The task is to find a crystal with an effective electron mass of 0.209 mₑ, within 0.010 mₑ, among 13 crystals of three elements. Each candidate is calculated separately with AM05 in VASP 6.6.1. The structures used here come from an earlier relaxation with PBE. The following table gives the minimum direct gap of the candidates. The values come from earlier calculations.

```
candidate,structure,minimum direct gap (eV)
Mg6SeS5,P3m1,2.699
Hf4SeS7,R3m,0.502
Ge2Sn3O10,Cmmm,0.654
MgSnO2,Imma,2.014
AlB5P6,Cm,1.347
Ge2N2O,Cmc2_1,2.672
Zr2Sn3O10,Cmmm,2.173
Ba2MgBr6,P-3m1,3.316
SiSn3O8,Cmmm,1.051
Rb2BrCl,P4mm,4.175
TaSbO5,Pm,1.792
K2BrCl,P4mm,4.260
Ba2MgCl6,P-3m1,4.293
```

For crystals of three elements, previous results link the two properties. A larger minimum direct gap usually comes with a larger effective electron mass. This guides the choice.

Starting with Ge2Sn3O10, we obtain 0.172 mₑ. The next candidate, SiSn3O8, has a larger minimum direct gap of 1.051 eV, since the last result was too low. It gives 0.206 mₑ. This value is close enough to the target of 0.209 mₑ. The search among the crystals ends here.